### Picking a crystal by its work function from films with (010) faces

The task is to find, among 12 films with (010) faces, a crystal whose work function is 3.6 eV within 0.1 eV. I run AM05 in SIESTA 5.4.2 for one candidate after another. Earlier calculations give the mean nearest-neighbour distance for each candidate, as listed here.

| candidate | crystal structure | film | mean nearest-neighbour distance (Å) |
|---|---|---|---|
| Ag3O4(010) | – | 9 Å, O at the surface | 2.0309 |
| PtSi(010) | Pnma | 3.6 Å | 2.4479 |
| TiMoSi2(010) | – | 8 Å, Mo at the surface | 2.6405 |
| TaNb(010) | Cmme | 7.0 Å | 2.7814 |
| MgZn3O4(010) | Amm2 | 3.9 Å | 1.9143 |
| NiCu2Sn(010) | P2_1/m | 6.4 Å | 2.5457 |
| VNi2(010) | – | 7 Å, V at the surface | 2.4282 |
| Si3Sn2C(010) | Imm2 | 11.8 Å | 2.2437 |
| NiSi(010) | Pmmn | 9.8 Å | 2.3152 |
| TiTaSi2(010) | – | 8 Å, Ta at the surface | 2.6411 |
| VNi4Mo(010) | – | 7 Å, Mo at the surface | 2.4648 |
| TiSi(010) | – | 8 Å, Ti at the surface | 2.6409 |

In earlier results for films with (010) faces, the mean nearest-neighbour distance and the work function mostly move in opposite directions: a larger mean nearest-neighbour distance usually means a smaller work function. I let this guide the search. Starting with VNi4Mo(010), I find 4.2 eV. I need a lower value, so I go to a crystal with a larger mean nearest-neighbour distance. For TiTaSi2(010), with 2.6411 Å, I get 3.6 eV. With this result I have found the crystal I was looking for.